### Tuning the band gap of Sr2HfSnO6 (P4/mmm) by pressure

The aim here is to find the pressure at which Sr2HfSnO6 (P4/mmm) has a band gap of 4.788 eV, to within 0.020 eV. The runs were done with HSE06@PBE in GPAW. Be aware that the structures were not relaxed with the same method. The relaxation was done earlier with PBEsol. Bear in mind that we can only look at 0, 2, 4 and 6 GPa, since those are the settings for which runs can be done here.

A first calculation at 2 GPa yields 4.647 eV. The value is below the target. With only one point the direction is not yet known, so we tried 6 GPa next and got 4.942 eV. A straight-line estimate through the last two runs lands at about 3.9 GPa. Since 4 GPa is the nearest available setting, that was run next, giving 4.798 eV. This is within the tolerance of the target, so the search stops here after three runs.

Each run discussed above appears in the table below, in the order it was performed.

```
pressure (GPa)  band gap (eV)
2                       4.647
6                       4.942
4                       4.798
```